Which of the crystals of the Cu3Au type meets a target Fermi velocity

Among 16 crystals of the Cu3Au type, which one reaches a Fermi velocity of 8.34 ×10⁵ m/s, within 0.30 ×10⁵ m/s? Calculations with LDA in GPAW go through them one at a time.

From previous calculations, the volume per atom of every candidate is known. The table lists them.

| candidate | volume per atom (Å³) |
|---|---|
| Cu3Pt | 11.965 |
| BaBi3 | 31.609 |
| TiRh3 | 13.457 |
| Ni3Sn | 11.990 |
| Mg3Sc | 21.529 |
| PtRu3 | 13.417 |
| ScPt3 | 15.054 |
| Ag3Pt | 15.582 |
| NiW3 | 14.044 |
| ZnPt3 | 14.181 |
| CdAg3 | 16.631 |
| MnNi3 | 10.322 |
| Au3Pt | 16.314 |
| NbRh3 | 13.966 |
| Fe3Si | 10.384 |
| LaSn3 | 25.734 |

The choice is guided by a trend seen earlier for crystals of the Cu3Au type: those with a larger volume per atom tend to have a higher Fermi velocity. We start with NbRh3. Its Fermi velocity comes out at 5.42 ×10⁵ m/s. That is too low, so a crystal with a larger volume per atom is next: Mg3Sc, whose volume per atom is 21.529 Å³. It gives 4.25 ×10⁵ m/s. Here the rule of thumb fails: Mg3Sc lands further from the target. Volume per atom is clearly only part of the picture. The search continues. Since the value falls short, we turn to BaBi3, with a larger volume per atom of 31.609 Å³. The result is 8.40 ×10⁵ m/s. That matches 8.34 ×10⁵ m/s closely enough, so this crystal is the one.